Which pressure gives GaTlTeSe (P4mm) a Fermi velocity of 8.059 ×10⁵ m/s? We accept results within 0.100 ×10⁵ m/s. The calculations use VASP 6.6.1 with PBEsol. Only a fixed set of settings can be used. These are 0, 4, 6 and 8 GPa.

The first run, at 0 GPa, gives 6.531 ×10⁵ m/s. The first run used the setting at one end of the range, and its result was too low. Only settings on one side remain. The next run uses 4 GPa and gives 8.018 ×10⁵ m/s. It is within the tolerance. So two runs were enough to reach the target.